# Setting the volume per atom of Cr3Ge (Cu3Au type) through the biaxial strain in the (111) plane

For Cr3Ge (Cu3Au type), find the biaxial strain in the (111) plane that gives a volume per atom of 12.115 Å³, within 0.020 Å³. Method MACE-MPA-0, program MACE 0.3.16. Settings other than -2.25, -1.5, -0.75 and 0 % cannot be run.

Beginning at -0.75 %: 12.220 Å³. So far the value is too high. It is known that stretching a crystal usually gives it more volume, so the next run uses -2.25 % and gives 12.023 Å³. By a linear estimate the target lies at about -1.55 %. Next run at -1.5 %, the nearest setting: 12.120 Å³. This is within tolerance, and the search ends after three runs.